The aim is to find the share of Cd replaced by Zn at which CdS (zinc blende) has a band gap of 3.90 eV, to within 0.07 eV. Each run uses B3LYP in VASP. The structures used here are those obtained by relaxation with PBEsol. Calculations are available only at 0, 25, 50, 75 and 100 %.

The search begins at 50 %, which gives 3.02 eV. Since the value is too low and one run cannot indicate the direction, 100 % is tried next and gives 3.85 eV. The search ends here, after two runs. The result is within the tolerance.